Adjusting share of Ge replaced by Pb to reach a target lattice parameter a in GeSnSe2 (single layer)

The aim is to find the share of Ge replaced by Pb at which the lattice parameter a of GeSnSe2 (single layer) reaches 4.2537 Å, within 0.0100 Å, using PBE calculations in GPAW. We can run the calculations at 0, 25, 50, 75 and 100 %, and at no other settings.

Starting at 75 %, the calculation gives 4.2894 Å.

Since the value is too high and a single run gives no direction, 50 % is tried next, with a result of 4.2284 Å. The search ends without a setting that meets the tolerance. Results for the neighbouring settings 50 % and 75 % bracket 4.2537 Å, yet both miss it. Closest is 50 %, with 4.2284 Å, and linear interpolation places the target near 60 %.